# Which thickness of a film with (110) faces gives Hf2TiC3 (I4/mmm) the work function we want?

We want to know at which thickness of a film with (110) faces the work function of Hf2TiC3 (I4/mmm) comes to 4.096 eV, allowing 0.020 eV either way. PBEsol calculations in the unnamed plane-wave code will tell us. The settings you can choose from are 4.5, 6.8, 9 and 11.3 Å, and nothing in between can be run.

Starting at 4.5 Å, we obtain 3.386 eV.
Our first run sat at the end of the range of settings, and its value came out too low. Only settings on one side remain, so we try 6.8 Å next, which gives 4.107 eV.
That meets the target of 4.096 eV within the tolerance, and the search ends.